The question is at which biaxial strain in the (0001) plane the density of GaIn3Sb4 (P3m1) reaches 5.353 g/cm³, within 0.020 g/cm³. Calculations with PET-MAD-S 1.6 in UPET provide the answer. Calculations are available only at 0, +1.5, +3 and +4.5 %, so the search is confined to these settings.

A first run at 0 % produces 5.586 g/cm³. It is known that stretching a crystal usually lowers its density. As the result so far was too high, the search continued with +1.5 %, yielding 5.463 g/cm³. A straight line through the last two results reaches the target at about +2.8 %. The nearest available setting is +3 %, which gives 5.343 g/cm³. This is close enough to the target of 5.353 g/cm³, and the search ended after three runs.